**Going through films with (100) faces to match an electron affinity**

The goal is to find, among 12 films with (100) faces, one with an electron affinity of 3.96 eV to within 0.07 eV. We compute the electron affinity candidate by candidate, using PBEsol+D3 in SIESTA 5.4.2. One thing to keep in mind is that the structures were relaxed beforehand with a different method, PBEsol. So we start from what earlier calculations give for the band gap of each candidate:

```json
[
  {"candidate": "ZnGeN2(100)", "crystal structure": "Pna2_1", "film": "13.6 Å", "band gap (eV)": 1.18},
  {"candidate": "Si2GeN4(100)", "crystal structure": "P2_1/m", "film": "13.5 Å", "band gap (eV)": 1.28},
  {"candidate": "CuBiS2(100)", "crystal structure": "Pnma", "film": "15.4 Å", "band gap (eV)": 0.27},
  {"candidate": "AlGaInSb3(100)", "crystal structure": "Imm2", "film": "11.1 Å", "band gap (eV)": 0.50},
  {"candidate": "Na2MgCl4(100)", "crystal structure": "Pbam", "film": "17.2 Å", "band gap (eV)": 4.10},
  {"candidate": "CaCdF4(100)", "crystal structure": "C2/m", "film": "6.2 Å", "band gap (eV)": 4.47},
  {"candidate": "ZnCd2SeS2(100)", "crystal structure": "I-4m2", "film": "4.1 Å", "band gap (eV)": 2.25},
  {"candidate": "AlB2N3(100)", "crystal structure": "I-4m2", "film": "5.4 Å", "band gap (eV)": 1.92},
  {"candidate": "GaInO3(100)", "crystal structure": "C2/m", "film": "12.7 Å", "band gap (eV)": 1.73},
  {"candidate": "Cd5Te3Se2(100)", "crystal structure": "I-4m2", "film": "6.7 Å", "band gap (eV)": 1.40},
  {"candidate": "AlGaAg2As2I2(100)", "crystal structure": "C2", "film": "9.2 Å", "band gap (eV)": 0.64},
  {"candidate": "Mg2HgTe2Se(100)", "crystal structure": "Imm2", "film": "4.5 Å", "band gap (eV)": 2.25}
]
```

So for films with (100) faces, earlier results say the band gap and the electron affinity mostly move in opposite directions. A larger band gap tends to mean a smaller electron affinity, and we pick on that basis. The first candidate is CaCdF4(100), and it gives 3.34 eV. The result lies below the target. The next candidate therefore has a smaller band gap, namely Na2MgCl4(100) at 4.10 eV, and gives 2.36 eV. That didn't go as expected. With Na2MgCl4(100) we landed further from the target, so clearly the band gap isn't all that matters. Since the result lies below the target, the next candidate should have a smaller band gap. The choice is Cd5Te3Se2(100) (1.40 eV), giving 3.91 eV. This is the crystal that meets 3.96 eV, and we stop.